# Finding the share of O replaced by P that gives TaInO4 (P2/c) the wanted maximum gap near the Fermi level

The question is at which share of O replaced by P the maximum gap near the Fermi level of TaInO4 (P2/c) reaches 1.364 eV, within 0.100 eV. We answer it with r2SCAN calculations in the unnamed code. The set of possible runs is limited to 0, 3.12, 6.25 and 12.5 %.

So first we try 12.5 %. That gives 0.756 eV. So the opening run was at the edge of the range, and it gave too low a value. There is no room to go further out, which means every remaining candidate is on one side. We take 3.12 % next and get 1.393 eV.

So the result falls within the tolerance, and the search is finished after two runs. Interpolating between the runs, we'd hit exactly 1.364 eV at about 3.55 %.